Among 10 crystals that contain sulfur, one with an effective hole mass of 0.472 mₑ within 0.020 mₑ is sought. The calculations use MS2 in VASP, one candidate at a time. As input, the calculations used structures previously relaxed with r2SCAN.

Listed here is minimum direct gap for the candidates, as found in earlier calculations.

\begin{tabular}{lr}
\hline
candidate & minimum direct gap (eV) \\
\hline
Mg2SeS (P3m1) & 3.4 \\
Mg2GeSnS6 (R3) & 1.7 \\
Cd6Te4SeS (C222) & 0.8 \\
Zn2SeS (P3m1) & 1.8 \\
Ag3AsS3 (R3c) & 1.8 \\
Zn6Te4SeS (C222) & 1.3 \\
Zn4Te2SeS (P3m1) & 0.6 \\
Mg2HgSe2S (Cmc2\_1) & 2.0 \\
Ag3BiS3 (R3c) & 1.5 \\
MgPbSeS (P-6m2) & 1.3 \\
\hline
\end{tabular}

For crystals that contain sulfur, earlier results indicate that effective hole mass is mostly larger where minimum direct gap is larger. The search uses this to pick candidates.

Starting with Ag3AsS3, the calculation gives 0.563 mₑ.

Too high. Next is Ag3BiS3, whose minimum direct gap of 1.5 eV is smaller, with a result of 0.471 mₑ.

Here the result is within the tolerance around the target 0.472 mₑ, so this is the crystal sought.